## Finding a crystal with a set refractive index at 589 nm with excitons among crystals that contain calcium

The question is which of 8 crystals that contain calcium has a refractive index at 589 nm with excitons of 2.26, within 0.01. The refractive index at 589 nm with excitons is calculated with HSE06+BSE in VASP 6.6.1, one candidate at a time. Structures were not relaxed in this step. They had been relaxed beforehand with HSE06. For each candidate, the energy of the first bright exciton was calculated earlier. The table below collects these values.

```
candidate  structure  first bright exciton (eV)
Ca3V2O8         C2/m                       4.00
CaPb3F8        Pm-3m                       4.80
Ca3NbVO8          Cm                       3.79
Ca3PbF8        Pm-3m                       5.62
CaO        rock salt                       5.22
CaNbNO2         P4mm                       2.86
CaPbF4        P4/mmm                       4.93
Ca3Nb2O8        C2/m                       4.93
```

Guide for the search: earlier results for crystals that contain calcium. In these, the refractive index at 589 nm with excitons is mostly lower where the energy of the first bright exciton is higher. The search starts with Ca3PbF8. The calculated refractive index at 589 nm with excitons is 1.68. The result falls short. The search moves to a lower energy of the first bright exciton. The candidate is Ca3NbVO8, at 3.79 eV. The result is 1.99. Since the value is too low, CaNbNO2 follows. Its energy of the first bright exciton of 2.86 eV is lower. The calculation gives 2.26. This crystal is the one sought. The search ends after three runs.